At which share of Ti replaced by Hf does the lattice parameter c of TiB2 (P6/mmm) reach 3.28 Å, within 0.01 Å? PET-OMAD-S calculations in UPET 0.3.1 answer this. Runs are possible at 0, 33.3, 66.7 and 100 %, and at no other setting.

We start at 0 % and obtain 3.18 Å.
The first run uses the extreme setting and gives a value that is too low. Only settings on one side remain, so the search moves to 66.7 %, which gives 3.38 Å.
Through the last two results, a straight line hits the target near 33 %. At 33.3 %, the nearest setting we can use, we get 3.29 Å.
With this run the target 3.28 Å is met within the tolerance. The search is complete after three runs.